### Which strain along [110] under uniaxial stress gives LaAlGe (I4_1md) the volume per atom I want

The question here is which strain along [110] under uniaxial stress gives LaAlGe (I4_1md) a volume per atom of 23.905 Å³, within 0.020 Å³. I calculated it with PBE in VASP 6.6.1. The only settings available for runs are -0.75, 0, +0.75 and +1.5 %.

I began with 0 % and got 23.645 Å³.

The result so far is too low. Since stretching a crystal usually gives it more volume, I moved to +0.75 %, which gives 23.771 Å³.

By a straight line through the two latest results the target lies at about +1.55 %. At +1.5 %, the closest available, I get 23.899 Å³.

The target of 23.905 Å³ is met within the tolerance, and the search stops.